Picking a crystal from crystals of three elements by its minimum optical phonon frequency

The question is which of 13 crystals of three elements has a minimum optical phonon frequency of 122.78 cm⁻¹, within 4.00 cm⁻¹. I calculated candidates one at a time using PET-OMAD-S in UPET. The table below gives the bulk modulus of each candidate, taken from earlier calculations.

| candidate | bulk modulus (GPa) |
|---|---|
| InTlN2 (Cm) | 115.2 |
| Ga2CdSe4 (I-4) | 35.4 |
| Zn4Te3Se (P-43m) | 51.5 |
| K2TiAs2 (Ibam) | 23.0 |
| In2TeS (R-3m) | 52.3 |
| TiNiSi (Pnma) | 172.4 |
| AlIn4As5 (R3m) | 54.9 |
| Ti2GaCu (P4/mmm) | 118.2 |
| Si3SnO8 (Cmmm) | 257.0 |
| LiInS2 (I-42d) | 38.1 |
| ScGaN2 (R-3m) | 219.2 |
| Na3PSe4 (I-43m) | 23.4 |
| Li6ZnS4 (P6_3mc) | 39.6 |

The choice follows a trend seen earlier among crystals of three elements, where a higher bulk modulus mostly goes with a higher minimum optical phonon frequency. I began with AlIn4As5 and got 31.18 cm⁻¹. Below the target, so I went to a higher bulk modulus. ScGaN2 (219.2 GPa) gives 147.01 cm⁻¹. By a straight line through the two latest results, the target lies near a bulk modulus of 184.8 GPa. So next is TiNiSi, at 172.4 GPa: 150.06 cm⁻¹. For TiNiSi the value went the wrong way despite its bulk modulus. The rule of thumb does not hold every time, and I carried on. To bring the value down I chose Ti2GaCu, with a lower bulk modulus (118.2 GPa). It gives 124.42 cm⁻¹. This is the crystal I was looking for, so the search ends here.